The runs below seek the share of La replaced by Y at which KLaTe2 (R-3m) has a lattice parameter c of 24.3028 Å, within 0.0200 Å. All of them were carried out with PET-OMAD-S in UPET 0.3.1. The settings available for runs are 0, 33.3, 66.7 and 100 %, and each run uses exactly one of them.

At 66.7 %, the starting point, the calculation yields 24.1636 Å.
This is too low, and a single run does not show which way to move, so a second run is made at 33.3 %, which gives 24.0844 Å.
The last step went the wrong way, so the next run is made on the other side, at 100 %, and gives 24.3053 Å.
The result falls within the tolerance around the target 24.3028 Å, which ended the search after three runs.
If the runs are interpolated, exactly 24.3028 Å is expected at about 99.4 %.